**Progress report: pressure and the minimum direct gap of Al4GaBN6 (Cm)**

The aim of this search is the pressure that brings the minimum direct gap of Al4GaBN6 (Cm) to 3.706 eV within 0.010 eV. All runs use PBE in Quantum ESPRESSO. For this question I am limited to the settings 0, 3, 6 and 9 GPa, and I cannot place runs between them.

I started at 0 GPa, which gives 3.461 eV. First run: extreme setting, value too low. Remaining settings lie on one side. Run at 3 GPa gives 3.552 eV. The linear estimate from the last two runs is about 8.1 GPa. At 9 GPa, the nearest setting I can use, the result is 3.710 eV. With that, the target of 3.706 eV is met within the tolerance, after three runs in total.